## Finding the biaxial strain in the (0001) plane that gives GaBP2 (R3m) a chosen mean nearest-neighbour distance

For GaBP2 (R3m), the question is at which biaxial strain in the (0001) plane the mean nearest-neighbour distance reaches 2.084 Å, within 0.001 Å. Calculations with PBE in VASP answer it one run at a time. The calculations can only be carried out at a fixed set of settings, namely -1.6, -0.8, 0, +0.8 and +1.6 %.

Starting at -0.8 %, the calculation returns 2.078 Å. It is known that stretching a crystal usually moves its atoms apart. Because the result obtained so far is too low, the next run uses +0.8 %, and it yields 2.089 Å. Drawing a straight line through the two most recent results points to about +0.07 %. We take the closest setting, 0 %, and get 2.084 Å. This result is within the tolerance, which brings the search to an end.